This search looks for the strain along [010] under uniaxial stress that gives Al8Sb4As3P (C2) a uniaxial stress of -0.86 GPa. The tolerance is 0.09 GPa. Each run uses PBEsol in VASP 6.6.1. The search is limited to -1.5, -0.75, +0.75 and +1.5 %. Runs cannot be made at any other setting.

The opening run uses -0.75 %. It yields -0.41 GPa. So far the result is too high. Since more stretching needs more tensile stress, the search moves to -1.5 %. That run gives -0.84 GPa. The target is met. The search ends here, after two runs.